# Finding the share of Hf replaced by Zr at which Hf2Si3Ge (C2) reaches a chosen mean nearest-neighbour distance

The aim here is to find the share of Hf replaced by Zr at which the mean nearest-neighbour distance of Hf2Si3Ge (C2) reaches 2.663 Å, within 0.001 Å. This is done with calculations using PBEsol in VASP. Calculations can only be carried out at the following settings: 0, 25, 50, 75 and 100 %.

A first run is made at 75 %, and it gives 2.655 Å. This is too low, and one run alone does not show which way to go, so a second run is made at 50 %. It gives 2.651 Å. The result is further from the target than before. The next run is therefore at 100 %, on the other side, and gives 2.663 Å. With this value inside the tolerance, the search is finished.

To make the steps easier to follow, every run described above is listed in the table below in the order it was made.

```
share replaced (%)  mean nearest-neighbour distance (Å)
75                                                2.655
50                                                2.651
100                                               2.663
```